Crystals that contain niobium with a target shear modulus: a computational search

The aim is to find, among 15 crystals that contain niobium, a crystal whose shear modulus equals 49.4 GPa to within 3.0 GPa. Candidates are evaluated successively by PET-OMat-S calculations with UPET.

The following table gives the formation energy of the candidates, taken from previous calculations.

```
candidate            formation energy (eV/atom)
ZrHf3Nb2N6 (P3m1)                        -1.527
Ta2NbMoP4 (P3m1)                         -0.864
NbInS4 (R-3m)                            -0.479
RbNbN2 (R-3m)                            -0.565
TaNbP2 (Pc)                              -0.956
Ta3Nb3W2 (Pmmm)                          -0.006
Nb2MnCo3 (P6_3/mmc)                      -0.186
TaNb2C3 (C2/c)                           -0.564
NbNi2PtSi4 (Pm)                          -0.375
Nb2VSi5Ge (I4mm)                         -0.355
TaNbSiC (R3m)                            -0.409
Zr2NbRu3Si3 (Amm2)                       -0.836
Nb5W3 (Cmm2)                             -0.016
ZrTaNbN3 (P3m1)                          -1.229
TiNbAl3PtRu4 (Amm2)                      -0.688
```

Among crystals that contain niobium, previous calculations indicate that a higher formation energy generally accompanies a lower shear modulus, and the selection is made accordingly.

The search starts with Nb2MnCo3, which gives 99.7 GPa.

With the result too high, Ta3Nb3W2 is selected for its higher formation energy (-0.006 eV/atom). Its calculated value is 32.3 GPa.

A linear estimate from the two most recent results suggests a formation energy of approximately -0.052 eV/atom. The nearest remaining candidate is Nb5W3, with -0.016 eV/atom, which yields 49.0 GPa.

Its result meets the target of 49.4 GPa, so this is the crystal that was looked for.